Finding the pressure at which VInSnC (P3m1) reaches a wanted lattice parameter a

Question: for which pressure is the lattice parameter a of VInSnC (P3m1) equal to 3.4806 Å, within 0.0020 Å? I settle it with calculations at the MACE-MPA-0 level in MACE 0.3.16. The settings available to me are 0, 0.5, 1, 1.5 and 2 GPa, and nothing in between.

A first run at 0 GPa yields 3.5081 Å.
The result is too high. I know that pressure usually shortens the lattice parameters, so the next setting is 0.5 GPa. It gives 3.4988 Å.
The straight line through the last two runs crosses the target at about 1.48 GPa. I therefore calculate at 1.5 GPa, the nearest setting, which yields 3.4799 Å.
I am now within the tolerance of the target and stop after three runs.